Finding the biaxial strain in the (001) plane that gives Ni3S4 (Fd-3m) the wanted volume per atom

For Ni3S4 (Fd-3m), we search for the biaxial strain in the (001) plane that gives a volume per atom of 14.234 Å³, within 0.020 Å³. Each run uses PBEsol in VASP 6.6.1. We pick the answer from -2.4, -1.6, -0.8 and 0 %, because those are the only settings we can run.

The first run, at 0 %, gives 14.400 Å³.

So far the result is too high. We know that stretching a crystal usually gives it more volume, so the next run uses -0.8 % and gives 14.283 Å³.

The direction is right but the step falls short. A run at -1.6 % gives 14.167 Å³.

The search ends without a match. The neighbouring settings -1.6 % and -0.8 % bracket 14.234 Å³, yet both results miss the tolerance. -0.8 % comes closest at 14.283 Å³, and linear interpolation between the two puts the target at about -1.14 %.

The table below lists every run described above, in the order we made them.

```
strain (%)  volume per atom (Å³)
0                         14.400
-0.8                      14.283
-1.6                      14.167
```